Calculations with PW91 in SIESTA 5.4.2 were used to find, among 10 crystals that contain aluminium, one whose maximum zone-centre phonon frequency without LO shift is 710 cm⁻¹, within 10 cm⁻¹. One candidate was calculated at a time. The mean nearest-neighbour distance of each candidate is known from earlier calculations and is listed below.

<table>
<tr><th>candidate</th><th>structure</th><th>mean nearest-neighbour distance (Å)</th></tr>
<tr><td>HfAlC2</td><td>R-3m</td><td>2.2408</td></tr>
<tr><td>Al2Pt</td><td>I4/mmm</td><td>2.6114</td></tr>
<tr><td>Al2NiCu</td><td>P4/mmm</td><td>2.5282</td></tr>
<tr><td>Al2NiRu</td><td>P4/mmm</td><td>2.5597</td></tr>
<tr><td>ScAlO3</td><td>R3c</td><td>1.9305</td></tr>
<tr><td>AlCu</td><td>R-3m</td><td>2.6070</td></tr>
<tr><td>AlGaBiSb</td><td>P3m1</td><td>2.7329</td></tr>
<tr><td>Al3P2N</td><td>I-4m2</td><td>2.1911</td></tr>
<tr><td>AlN</td><td>wurtzite</td><td>1.9053</td></tr>
<tr><td>AlInO3</td><td>R-3c</td><td>1.9676</td></tr>
</table>

Earlier results for crystals that contain aluminium show that those with a larger mean nearest-neighbour distance mostly have a lower maximum zone-centre phonon frequency without LO shift, and this was used to guide the choice of candidates.

The search was started with Al2NiCu, which gave 345 cm⁻¹. To bring the result up, ScAlO3 was taken next, as its mean nearest-neighbour distance of 1.9305 Å is smaller. It gave 682 cm⁻¹. Too low, so the search moved to a smaller mean nearest-neighbour distance, choosing AlN at 1.9053 Å. It gave 706 cm⁻¹. The target of 710 cm⁻¹ is met within the tolerance, so this crystal is the one that was sought.